## The mean nearest-neighbour distance of crystals of space group P-43m compared with a target value

Which of 9 crystals of space group P-43m has a mean nearest-neighbour distance of 2.308 Å, within 0.020 Å? The mean nearest-neighbour distance is calculated with RPBE in SIESTA 5.4.2, one candidate at a time.

Before the search begins, the mean atomic mass is already available for every candidate, as shown below.

| candidate | mean atomic mass (u) |
|---|---|
| Zr4Co4BiSb3 | 97.91 |
| In4AsP3 | 78.39 |
| In4AsN3 | 72.03 |
| Hg4Te3Se | 158.02 |
| Ga3InSb4 | 101.38 |
| Zr4Co4Sb3As | 86.74 |
| SiSn3C4 | 54.03 |
| Hg4TeSe3 | 145.86 |
| In4Sb3As | 112.44 |

Earlier data on crystals of space group P-43m show a tendency that helps here. Those with a higher mean atomic mass mostly also have a larger mean nearest-neighbour distance, and the next candidate is chosen accordingly. First calculated is In4Sb3As, and the result is 2.819 Å. That is too high, so the next candidate has a lower mean atomic mass: SiSn3C4, with 54.03 u. It gives 2.055 Å. A linear estimate through the last two results gives a mean atomic mass of about 73.37 u. Next is In4AsN3, with 72.03 u, the closest among the remaining candidates. The result is 2.322 Å. This crystal meets the target of 2.308 Å, and the search stops after three runs.